## Search over share of In replaced by Ga for a given lattice parameter b of ZnIn2Te4 (I-4)

The question addressed here is which share of In replaced by Ga gives ZnIn2Te4 (I-4) a lattice parameter b of 12.32 Å, to within 0.03 Å. Runs are carried out with PBEsol in SIESTA. The set of permitted settings is limited to 0, 25, 50, 75 and 100 %, and any run must use one of these.

The search begins at 50 %, where the value is 12.21 Å. This is below the target, and a single run does not show which way to move, so a second run is made at 100 %. It gives 11.88 Å. Fitting a straight line to the last two results puts the target at roughly 33 %. The closest setting that can be used is 25 %, and it gives 12.31 Å. The result is within tolerance, which concludes the search.

The runs described above are listed in the table below in the order in which they were carried out.

```json
[
  {"share replaced (%)": 50, "b (Å)": 12.21},
  {"share replaced (%)": 100, "b (Å)": 11.88},
  {"share replaced (%)": 25, "b (Å)": 12.31}
]
```